**Dependence of the mean nearest-neighbour distance of CdSe (zinc blende) on share of Cd replaced by Mg**

The aim is the share of Cd replaced by Mg giving CdSe (zinc blende) a mean nearest-neighbour distance of 2.563 Å, within 0.002 Å, found by LDA calculations in CP2K 2026.2. The computed data cover only the settings 0, 25, 50, 75 and 100 %.

Initially, at 25 %, the value is 2.585 Å. The value is too high, and one run does not show which way to go, so 0 % is tried next: 2.615 Å. By a straight line through the two latest runs, the target lies at about 43 %, so 50 % is next, giving 2.576 Å. A straight line through the last two runs reaches the target at about 67 %, and the nearest available setting, 75 %, gives 2.569 Å. A linear estimate places the target at about 96 %. The run at the nearest setting, 100 %, yields 2.563 Å. This meets the target within the tolerance and concludes the search.